This search asks which strain along [100] under uniaxial stress gives Al2GaBAs4 (Cm) a mean nearest-neighbour distance of 2.2809 Å, with a tolerance of 0.0005 Å. The answer comes from a series of calculations with GFN1-xTB in tblite. Only 0, +0.8, +1.6 and +2.4 % are available as settings for the runs, and any answer must be chosen from among them.

At +1.6 %, the starting point of the search, the result is 2.2773 Å.

Since the result so far is too low and since stretching a crystal usually moves its atoms apart, the sensible next step is +2.4 %. Running it gives 2.2808 Å.

The result lies within the tolerance, which means the search is finished. Reaching 2.2809 Å took two runs.